Task: among 8 sheets that contain boron, find one with an ionisation energy of 6.048 eV ± 0.030 eV. Candidates are calculated one by one with LDA in Quantum ESPRESSO 7.5. The mean nearest-neighbour distance of each candidate, taken from earlier calculations, is listed below.

```
candidate,form,mean nearest-neighbour distance (Å)
BP,2 layers,1.84
AlBN2,single layer,1.53
BSb,single layer,2.12
B2SbN,single layer,1.64
B2AsN,single layer,1.58
BAs,2 layers,1.93
InB2N3,single layer,1.55
BN,3 layers,1.44
```

The selection was guided by earlier results for sheets that contain boron, according to which those with a larger mean nearest-neighbour distance mostly have a lower ionisation energy. First run, BSb: ionisation energy 4.703 eV. To raise the value, AlBN2 is calculated (mean nearest-neighbour distance 1.53 Å, smaller): 5.506 eV. Below target, hence a candidate with a smaller mean nearest-neighbour distance: BN (mean nearest-neighbour distance 1.44 Å) gives 6.040 eV. The crystal sought is therefore this one. No further candidates were examined.